The lattice parameter a of Mg2Sn (antifluorite) is to be brought to 6.64 Å, within 0.01 Å, by choice of the pressure. Runs at several settings are calculated with r2SCAN in the unnamed plane-wave code. The runs are restricted to 0, 1, 2 and 3 GPa.

The first run is made at 0 GPa, and 6.76 Å is obtained. It is known that pressure usually shortens the lattice parameters. With the current value too high, the search was therefore moved to 2 GPa, which gave 6.67 Å. The linear estimate from the last two runs is about 2.7 GPa. At 3 GPa, the closest setting available, 6.63 Å is obtained. The target of 6.64 Å is reached within the tolerance. No further settings were tried.